We sought to identify which of 10 crystals of four elements has a mean nearest-neighbour distance of 2.53 Å, to within 0.03 Å, by calculating the mean nearest-neighbour distance of one candidate at a time with PET-OMat-S in UPET.

The candidates and their known mean atomic masses are listed in the table below.

```
candidate,structure,mean atomic mass (u)
Ti2GePbO6,I4mm,47.2
Ni4PtRuSi6,I-42m,58.3
Fe3NiSb7As,Pm,96.1
AlGaIn3Sb5,P1,105.0
YAl2GaN4,P3m1,33.6
Mg2Hg4Te3S3,P3m1,110.8
Ga2InAsN2,P3m1,59.5
AlGaIn2P4,Fmm2,56.3
CoPdRuSi6,P3m1,48.3
LiZnBe2Al2,Pm,24.1
```

The selection relied on a trend seen in earlier results for crystals of four elements, in which a higher mean atomic mass usually accompanies a larger mean nearest-neighbour distance.

The initial candidate was Ga2InAsN2, whose mean nearest-neighbour distance came out at 2.07 Å. Since the value was too low, AlGaIn3Sb5 was calculated next, its mean atomic mass of 105.0 u being higher. The result was 2.75 Å. A linear estimate based on the two latest results puts the target near a mean atomic mass of 90.3 u. The nearest remaining candidate is Fe3NiSb7As, with 96.1 u, which yielded 2.52 Å. This crystal thus satisfies the target of 2.53 Å and concludes the search.